My question here is simple: what biaxial strain in the (001) plane brings the minimum direct gap of Ga2O3 (C2/m) to 2.889 eV, give or take 0.030 eV? To find out, I ran r2SCAN calculations in the unnamed code. Only the following settings could be computed: -2, -1, 0, +1 and +2 %.

At 0 %, the result is 3.053 eV.

The result is too high, and I do not yet know which way to turn. At +1 %, I get 2.896 eV. Since this is within the tolerance, there was no need for another run.